Strain along [100] under uniaxial stress as a control on the density of ZnNi (P4/mmm)

We sought the strain along [100] under uniaxial stress at which the density of ZnNi (P4/mmm) reached 9.017 g/cm³ to within 0.004 g/cm³, using PBEsol calculations in SIESTA. Runs were possible only at -3, -1.5, 0, +1.5 and +3 %.

We started at 0 %, which gave 9.035 g/cm³. Because stretching a crystal usually lowers its density, and the value so far was too high, we moved to +3 %. It gave 9.002 g/cm³. From a straight line through the last two points, the target lay at about +1.6 %. The run at +1.5 %, the nearest setting, gave 9.016 g/cm³. It was within the tolerance, so the search stopped there.